Exercise: which of 8 crystals of space group R-3m has a transverse speed of sound of 4.17 km/s, within 0.04 km/s? The transverse speed of sound is calculated with MACE-MPA-0 in MACE, one candidate at a time. Below, volume per atom for each candidate, taken from earlier calculations.

```json
[
  {"candidate": "Nb2FePt3", "volume per atom (Å³)": 16.00},
  {"candidate": "LaCdPO", "volume per atom (Å³)": 20.39},
  {"candidate": "Hf5B4C", "volume per atom (Å³)": 13.97},
  {"candidate": "Ta4CoRuMo2", "volume per atom (Å³)": 15.95},
  {"candidate": "Zr5As3C2", "volume per atom (Å³)": 17.16},
  {"candidate": "Ce2AsP", "volume per atom (Å³)": 25.37},
  {"candidate": "SrAg4P2", "volume per atom (Å³)": 20.16},
  {"candidate": "Hf3NbC4", "volume per atom (Å³)": 12.25}
]
```

Earlier results for crystals of space group R-3m show that a larger volume per atom mostly goes with a lower transverse speed of sound. This guides the choice.

First, SrAg4P2. Its transverse speed of sound comes out as 1.70 km/s. The result is below the target, so we move to a smaller volume per atom and take Hf3NbC4, at 12.25 Å³. Result: 4.16 km/s. This is the one looked for. It agrees with 4.17 km/s within the tolerance.